At which share of Mg replaced by Li does the maximum gap near the Fermi level of Mg5ZnO6 (Amm2) reach 2.63 eV, within 0.03 eV? We answer this with PBEsol calculations in the unnamed code. The calculations can be run at 0, 3.33, 5 and 10 % and at no other settings.

Starting at 3.33 %, the result is 2.29 eV. The result lies below the target. To find the direction, a second run at 5 % follows, giving 2.42 eV. A straight line through the last two runs reaches the target at about 7.7 %. The nearest available setting is 10 %, which gives 2.63 eV. That is close enough to the target of 2.63 eV, and no further runs are needed.

The runs discussed on this page are summarised in the table below, in the order they were made.

| share replaced (%) | max. gap near the Fermi level (eV) |
|---|---|
| 3.33 | 2.29 |
| 5 | 2.42 |
| 10 | 2.63 |